**A search over crystals that contain niobium for a chosen value of formation energy**

To find a formation energy of -2.4288 eV/atom, within 0.0900 eV/atom, among 11 crystals that contain niobium, we calculate the formation energy of single candidates in turn, with PBE in VASP. We start from the mean atomic mass of the candidates, known in advance and given in the following table.

| candidate | structure | mean atomic mass (u) |
|---|---|---|
| NbO2 | rutile | 42 |
| ZrNb2Pb3O9 | Pm | 70 |
| TaNbN2 | Ama2 | 75 |
| NbFeGe | Ima2 | 74 |
| ZrNb2Ru2N5 | Imm2 | 55 |
| HfNbPb2S6 | Pmm2 | 88 |
| Li2MgNb2O7 | I4/mmm | 28 |
| Nb3As3I2Br | Cm | 93 |
| TaNb4CN4 | P3m1 | 62 |
| TaNb | Cmmm | 137 |
| KLi2Ta2Nb2AgO12 | R3 | 45 |

Among crystals that contain niobium, a higher mean atomic mass has mostly gone together with a higher formation energy in earlier results, and this guides our choice.

1. The first candidate is TaNb4CN4, and its formation energy comes out as -0.9982 eV/atom.
2. This is too high, so we turn to a crystal with a lower mean atomic mass: Li2MgNb2O7, whose mean atomic mass is 28 u. It gives -2.4503 eV/atom.

This is the crystal we were looking for, and the search ends here after two runs.